**MnCo5Ni4 (P3m1) and strain along [1-100] under uniaxial stress: a step-by-step search for a wanted uniaxial stress**

The task is to find the strain along [1-100] under uniaxial stress at which MnCo5Ni4 (P3m1) has a uniaxial stress of 4.4 GPa, give or take 0.9 GPa. We use PBEsol in the unnamed code and try one setting after another. Only -3, -1.5, +1.5 and +3 % are available as settings for the runs, and any answer must be chosen from among them.

At −1.5 %, the starting point of the search, the result is −4.8 GPa. Because the current value is too low, we need to push it the other way. Here a basic physical fact helps: more stretching needs more tensile stress. Following it, we choose +1.5 % and obtain 4.4 GPa. This is close enough to 4.4 GPa to count as a match, so no further runs are needed. In total we made two runs.